The aim is to find, among 10 crystals that contain hafnium, a crystal whose effective hole mass is 0.982 mₑ to within 0.030 mₑ. The effective hole mass was computed with PBE+D3(BJ) in VASP, one candidate at a time. For each candidate, the minimum direct gap is already known from earlier calculations, as listed below.

```
candidate    structure  minimum direct gap (eV)
Zr2Hf2Se3S5         Cm                    0.447
Hf3TeS5             R3                    1.126
ZrHf3N4Cl4          Cm                    2.409
Hf2BrN2Cl          R3m                    2.464
HfSnS4           P-3m1                    1.613
ZrHfSi2O8         Pmm2                    3.025
HfS2         CdI2 type                    1.801
ZrHfSeS3            Cm                    0.616
HfSn2SeS5         P3m1                    1.186
HfPbN2            P3m1                    1.089
```

Among crystals that contain hafnium, a larger minimum direct gap mostly goes with a larger effective hole mass, according to earlier results. This guides which candidate to try next. A first calculation for HfSnS4 gives 0.724 mₑ. Too low a value calls for a larger minimum direct gap. The next candidate is HfS2, at 1.801 eV, and it gives 0.664 mₑ. The result for HfS2 moved away from the target, against the rule of thumb, so the minimum direct gap is not all that matters here. The search continues nonetheless. Since the result is too low, we moved to a larger minimum direct gap and calculated Hf2BrN2Cl (2.464 eV), obtaining 1.108 mₑ. A linear estimate from the last two results places the target near a minimum direct gap of 2.276 eV. The closest remaining candidate is ZrHf3N4Cl4, at 2.409 eV, which gives 0.975 mₑ. With this result, the crystal is identified after four runs.